## Matching a wanted work function among films that contain tin

This section looks for one among 10 films that contain tin with a work function of 3.922 eV, within 0.040 eV. Candidates are calculated one at a time with PBE in Quantum ESPRESSO 7.5. For each candidate, the mean nearest-neighbour distance is already known from earlier calculations. The following table gives these values.

```
candidate       crystal structure                             film  mean nearest-neighbour distance (Å)
SnP(100)                     I4mm                            7.7 Å                                 2.60
In4Au3Sn8(001)                  –          10 Å, In at the surface                                 2.79
Li2SnPb(110)              Heusler                            7.4 Å                                 3.00
Si2Sn3(110)                     –          10 Å, Si at the surface                                 2.82
GeSn3C2(11-20)               P3m1                            5.7 Å                                 2.11
GeSnF(0001)                     –  7 Å, H-capped, F at the surface                                 2.13
PtSn4(001)                   Ccce                            9.8 Å                                 2.73
Ge3SnPb2(100)               I-4m2                            6.7 Å                                 2.77
SnPbBi2(11-20)               P3m1                            7.6 Å                                 3.11
Ba2Sn(010)                   Pnma                            8.5 Å                                 3.42
```

Earlier results for films that contain tin show that those with a larger mean nearest-neighbour distance mostly have a smaller work function. This guides the choice.

The first candidate is GeSnF(0001). Its work function comes out as 7.305 eV. This lies above the target. A crystal with a larger mean nearest-neighbour distance is tried next: Ba2Sn(010), at 3.42 Å. The result is 2.631 eV. By a linear estimate, the target needs a mean nearest-neighbour distance of about 3.06 Å. Among the remaining crystals, SnPbBi2(11-20) is closest (3.11 Å). It gives 3.929 eV. So this crystal meets the target of 3.922 eV. The search stops.